We searched for the biaxial strain in the (100) plane at which CF4 (C2/c) had a minimum direct gap of 11.284 eV, allowing a deviation of 0.010 eV. All runs used LDA in GPAW. We did not relax the structures in this step. They had already been relaxed with HSE06+D3. We could only run calculations at -3, -2, -1 and 0 %, so we limited the search to these settings.

We started at 0 % and got 11.482 eV.

We had started at one end of the range, and the result there was already too high. Because no setting lay further out on that side, the search could only continue in the other direction. The next run used -2 % and returned 11.289 eV. This was within the tolerance, so the search stopped here.